## Screening of crystals of space group R3m for a chosen minimum direct gap

Which of 12 crystals of space group R3m reaches a minimum direct gap of 1.937 eV? A deviation of up to 0.090 eV is accepted. The candidates are calculated one after the other, using r2SCAN in VASP 6.6.1. Before these calculations, all structures were relaxed with PBEsol.

Known mean atomic masses of the candidates:

| candidate | mean atomic mass (u) |
|---|---|
| Mg2Cd5S7 | 59.6 |
| ScBN2 | 20.9 |
| Al2Ga3SbAs4 | 68.5 |
| Cd3Hg2SeS4 | 94.6 |
| Sc2GaIn2N5 | 45.9 |
| CaSbCN | 47.0 |
| CaZnO2 | 34.4 |
| AlIn6As3P4 | 76.0 |
| VAlC2 | 25.5 |
| ScGaN2 | 35.7 |
| Cd5SeS4 | 76.9 |
| GaIn3P4 | 67.3 |

Earlier results cover crystals of space group R3m. Within this group, the minimum direct gap is mostly smaller when the mean atomic mass is higher. This trend guides the next choice. The search starts with Cd5SeS4. The calculated minimum direct gap is 1.222 eV. The result falls short. The search moves to a lower mean atomic mass. The candidate is Mg2Cd5S7, at 59.6 u. The result is 1.920 eV. This crystal is the one sought. The search ends after two runs.